# Setting the lattice parameter a of Zr3Au (Pm-3n) through the choice of share of Zr replaced by Ta

Question: at which share of Zr replaced by Ta does the lattice parameter a of Zr3Au (Pm-3n) reach 5.4516 Å, within 0.0100 Å? We answer it with calculations using PBEsol in VASP 6.6.1. The available settings are 0, 33.3, 66.7, 83.3 and 100 %. There are no runs at any other setting.

First run, at 100 %: 5.1765 Å. We started at one end of the settings and landed too low. So the search continues on the only side left, with 83.3 %, giving 5.2194 Å. Right direction, too short a step. So we go on to 66.7 %, which gives 5.2638 Å. Same direction, one step further: 33.3 %, with 5.3482 Å. That moved toward the target without reaching it. The next run, further on at 0 %, gives 5.4502 Å. That is close enough to 5.4516 Å, within the tolerance, so the search ends after five runs.